# Searching crystals of space group P-62m that contain phosphorus for a wanted bulk modulus

The question: which of 11 crystals of space group P-62m that contain phosphorus has a bulk modulus of 103.83 GPa, within 7.00 GPa? The bulk modulus is calculated with PET-OMat-S in UPET, one candidate at a time. The following table lists the formation energy of the candidates. All values come from earlier calculations.

```
candidate,formation energy (eV/atom)
LiRuP,-0.62
Ga2Ni6P,-0.41
FeCoP,-0.53
Mn3Co3AsP2,-0.49
Mo6As5P,-0.29
V6As5P,-0.51
SrLiP,-0.97
NiReP,-0.28
Ba2NaLiP2,-0.82
MnFeP,-0.60
ScAuP,-0.79
```

For crystals of space group P-62m that contain phosphorus, formation energy and bulk modulus tend to rise together. A higher formation energy mostly means a higher bulk modulus. This trend steers the search.

The search begins with MnFeP, which gives 180.57 GPa. Too high. The next choice is ScAuP, whose formation energy is lower, at -0.79 eV/atom. Its result is 106.24 GPa. That crystal meets the target of 103.83 GPa. The search ends after two runs.